Crystals of four elements: picking a crystal by its Young's modulus

Among 10 crystals of four elements, you look for a Young's modulus of 47.4 GPa, with a tolerance of 7.0 GPa. The calculations run one by one in MACE 0.3.16 with MACE-MPA-0+D3(BJ). We start from known values. The next table gives the mean nearest-neighbour distance of each candidate from earlier work.

```
candidate,structure,mean nearest-neighbour distance (Å)
Zn4SiGeO8,I-4,1.79
ScZnInO4,R3m,2.04
Sr2InSbO6,P4/mmm,2.16
GaIn2Se2S,Cm,2.54
Cd8Te6SeS,Pmm2,2.72
KGdTeSe,R3m,3.06
HfSi2GeO8,P2/m,1.82
TaAg3Sb2O9,P-3m1,2.14
HfPtSnS6,Cm,2.47
Al2BSbAs2,Imm2,2.25
```

Past results for crystals of four elements guide the search. In these crystals a larger mean nearest-neighbour distance mostly means a lower Young's modulus. For Zn4SiGeO8, the first candidate, you obtain 104.4 GPa. The value is too high. Next is ScZnInO4, whose mean nearest-neighbour distance of 2.04 Å is larger, and the result is 131.7 GPa. With ScZnInO4, the value moves the wrong way. The mean nearest-neighbour distance does not tell the whole story, so you keep searching. Since the value exceeds the target, Al2BSbAs2 comes next, with a larger mean nearest-neighbour distance of 2.25 Å. It gives 87.0 GPa. From a linear estimate, the target sits at a mean nearest-neighbour distance of about 2.44 Å. HfPtSnS6, with 2.47 Å, is the nearest candidate left and gives 63.9 GPa. A linear estimate from the last two results points to a mean nearest-neighbour distance near 2.63 Å. The closest remaining candidate is GaIn2Se2S (2.54 Å), which yields 45.6 GPa. That matches the target of 47.4 GPa, and the search ends after five runs.